The aim of this part of the work was to locate the pressure for which the density of AlGa2P3 (Cm) equals 3.71 g/cm³ within a tolerance of 0.01 g/cm³. The calculations were carried out with PBEsol in VASP 6.6.1. Since runs are possible only at 0, 1, 2, 3 and 4 GPa, the answer is restricted to these values.

At 2 GPa, the initial run gives 3.63 g/cm³.

It is known that pressure raises the density. As the current result was too low, this pointed to 4 GPa as the next setting, and the run there gave 3.71 g/cm³. The result is thus within the tolerance, and the search concluded after two runs in total.